MACE-MPA-0 calculations with MACE 0.3.16 locate the strain along the line at right angles to a shortest lattice vector under uniaxial stress giving GaSe (single layer) a mean nearest-neighbour distance of 2.470 Å (tolerance 0.001 Å). The accessible settings are restricted to -3, -1.5, 0, +1.5 and +3 %.

We begin at 0 % and obtain 2.485 Å. The value is too high. Since stretching a crystal usually moves its atoms apart, the next setting is -1.5 %, which gives 2.477 Å. The linear estimate is about -2.8 %. Its nearest available setting, -3 %, returns 2.470 Å. This is within tolerance, and the search ends.